Dependence of the net spin moment per atom of Fe2Ni (Cmcm) on thickness of a film with (001) faces

Calculations with PBEsol in GPAW are used to find the thickness of a film with (001) faces at which the net spin moment per atom of Fe2Ni (Cmcm) is 2.07 μB, within 0.01 μB. Calculations can be carried out only at 3.4, 5.1, 6.8 and 8.5 Å.

A first calculation at 6.8 Å gives 2.04 μB. This is below the target. To establish which way the value changes, a second run is made at 5.1 Å, with the result 2.08 μB. With this result inside the tolerance, the search ends.